Among 10 crystals that contain titanium, we looked for a minimum direct gap of 2.74 eV, within 0.05 eV. The minimum direct gap was computed with PBEsol in SIESTA 5.4.2 for one candidate at a time. The table below lists the mean nearest-neighbour distance of each candidate from earlier calculations.

```json
[
  {"candidate": "Ba2TiSnO6 (P4mm)", "mean nearest-neighbour distance (Å)": 2.134},
  {"candidate": "TiGeO3 (P4mm)", "mean nearest-neighbour distance (Å)": 1.915},
  {"candidate": "BaTiO3 (cubic perovskite)", "mean nearest-neighbour distance (Å)": 2.154},
  {"candidate": "TiSi2GeO8 (P3m1)", "mean nearest-neighbour distance (Å)": 1.676},
  {"candidate": "Zr2HfTiO8 (P-1)", "mean nearest-neighbour distance (Å)": 2.012},
  {"candidate": "Sr2ZrTiO6 (Fm-3m)", "mean nearest-neighbour distance (Å)": 2.137},
  {"candidate": "Rb2TiBr2Cl4 (Imm2)", "mean nearest-neighbour distance (Å)": 2.632},
  {"candidate": "Ba2ZrTiO6 (Fm-3m)", "mean nearest-neighbour distance (Å)": 2.173},
  {"candidate": "TiSiO4 (Cmmm)", "mean nearest-neighbour distance (Å)": 1.831},
  {"candidate": "BaTi2PbO6 (Fm-3m)", "mean nearest-neighbour distance (Å)": 2.138}
]
```

Earlier results for crystals that contain titanium show that those with a larger mean nearest-neighbour distance mostly have a smaller minimum direct gap. We used this to guide the choice. For Zr2HfTiO8, the first candidate, the minimum direct gap is 2.45 eV. The value is too low. The next candidate, TiGeO3, has a smaller mean nearest-neighbour distance of 1.915 Å and gives 2.77 eV. The result is within the tolerance, so the search ends with this crystal after two runs.